The target is a band gap of 1.02 eV for WSeS (P6_3mc), with a tolerance of 0.01 eV. The setting varied is the biaxial strain in the (0001) plane. Each run uses r2SCAN+D3(BJ) in GPAW. Calculations are available only at -1, 0, +1 and +2 %.

The starting point is 0 %. There the value is 1.04 eV.

The result is too high. A single run cannot show the direction. The next run is at +2 %, and it gives 0.84 eV.

Between 0 % and +2 % the value passes the target. The next run is placed at +1 %. It gives 1.02 eV.

This is within the tolerance. The search ends here.